For InP (zinc blende), the biaxial strain in the (111) plane is varied until the volume per atom reaches 26.0 Å³ within 0.1 Å³. Each run is a PBEsol calculation in Quantum ESPRESSO. No values are stored for settings other than -0.75, 0, +0.75 and +1.5 %.

First, at 0 %: 25.4 Å³. The value so far is too low. Since stretching a crystal usually gives it more volume, the next run uses +1.5 %, which gives 26.0 Å³. That result is close enough to 26.0 Å³, and the search stops after two runs.